Which of 12 crystals of space group C2/m has a band gap of 4.31 eV, within 0.20 eV? The band gap is calculated for one candidate at a time with HSE06 in VASP. All calculations start from structures previously relaxed with r2SCAN. The table below lists the mean atomic mass already known for each candidate.

| candidate | mean atomic mass (u) |
|---|---|
| BaSbO3 | 61.42 |
| Sr2HfSnO6 | 56.84 |
| Na3In2CoO6 | 37.79 |
| TaFeO4 | 50.13 |
| AlInO3 | 37.96 |
| Sc2InN3 | 41.13 |
| Sc2O3 | 27.58 |
| HfMoN2O2 | 55.74 |
| CrP2 | 37.98 |
| FeRuBi2O6 | 67.09 |
| OsSe4 | 101.22 |
| YSc4AlIn2N8 | 39.84 |

Among crystals of space group C2/m, a higher mean atomic mass mostly goes with a smaller band gap, according to earlier results. The search uses this. Starting with AlInO3 gives a band gap of 3.86 eV. The value is below the target, so Na3In2CoO6 comes next. Its mean atomic mass, 37.79 u, is lower, and its result is 4.18 eV. This crystal meets the criterion, so no further candidates are checked.